Search over share of Se replaced by Te for In3Se2S (single layer), target lattice parameter a 4.0282 Å within 0.0100 Å, using PBE in VASP. Runs are possible only at 0, 25, 50, 75 and 100 %.

The first setting, 100 %, gives 4.2376 Å. Too high at the first run, which used the outermost setting. The next run therefore uses 75 % and gives 4.1874 Å. Right direction, not far enough. Next 25 %: 4.0844 Å. Still short of the target. Continuing to 0 % gives 4.0309 Å. This is within tolerance, and the search ends after four runs.